### Determination of the biaxial strain in the (001) plane at which In5AsP4 (I-4m2) attains a specified strain normal to the plane

At what biaxial strain in the (001) plane does the strain normal to the plane of In5AsP4 (I-4m2) reach 1.463 %, within 0.200 %? Calculations with PBE in VASP are used to answer this. Calculations are available at the following settings only: -1.5, -0.75, +0.75 and +1.5 %.

The search begins at +1.5 %, which gives -1.593 %. The last value was too low, and a crystal that is stretched in a plane usually gets thinner across it. Accordingly, -0.75 % is tried next and yields 0.786 %. Linear estimation from the last two runs suggests -1.39 %. Taking the nearest available setting, -1.5 %, one obtains 1.565 %. The result meets the target within the tolerance, and the search stops here, after three runs.